Density of BaMg2Bi2 (P-3m1) as a function of biaxial strain in the (0001) plane

At which biaxial strain in the (0001) plane does the density of BaMg2Bi2 (P-3m1) come to 6.3 g/cm³, within 0.1 g/cm³? I used PBE+D3(BJ) calculations in VASP to find out. I can only run the calculation at the following settings: -3, -1.5, 0, +1.5 and +3 %.

A first calculation at 0 % gives 6.0 g/cm³.

The current value is too low. From physics, stretching a crystal usually lowers its density. The next setting is therefore −3 %, and there the value is 6.3 g/cm³. This is within the tolerance, so I ended the search here.